The question here is at which pressure the change in volume per atom of Cs2SnCl6 (Fm-3m) reaches -14.49 %, within 0.60 %. We answer it with PET-OMAD-S calculations in UPET. The available settings are limited to 1.5, 3, 4.5 and 6 GPa.

Our first try is at 1.5 GPa, which gives -9.54 %.

The first run already used a setting at one end of the range, and its result came out too high. That leaves only the settings on one side, so the next run uses 4.5 GPa, which gives -18.54 %.

A straight line through the last two runs reaches the target at about 3.2 GPa. The nearest setting available is 3 GPa, which gives -14.85 %.

This is close enough to the target, and no further runs are needed.